## Pressure needed to reach a target density in InN (zinc blende)

Using MACE-MPA-0 in MACE 0.3.16, we determine at which pressure the density of InN (zinc blende) comes to 6.86 g/cm³, within 0.04 g/cm³. For this question, results exist at 0, 5, 10 and 15 GPa only.

A first calculation at 10 GPa yields 7.11 g/cm³. Because pressure raises the density, a result that is too high tells us which side to search on. The next run uses 0 GPa and gives 6.60 g/cm³. A straight line through the last two runs reaches the target at about 5.1 GPa. The nearest available setting is 5 GPa, which gives 6.87 g/cm³. This meets the target within the tolerance, and the search stops after three runs.